For Ba2HfTiO6 (P4/mmm), the pressure was sought at which the mean nearest-neighbour distance equalled 2.148 Å to within 0.002 Å. All runs used PBEsol in VASP 6.6.1. The available runs covered 0, 3, 6 and 12 GPa, and nothing in between or beyond.

The search started at 0 GPa, which gave 2.171 Å.

It was known that pressure usually brings the atoms closer together. As the current value was too high, the search moved to 3 GPa, which gave 2.159 Å.

By linear estimate from the two latest runs, the target lay near 5.7 GPa. The next run used 6 GPa and gave 2.147 Å.

The result met the target of 2.148 Å within the tolerance, so no further runs were made.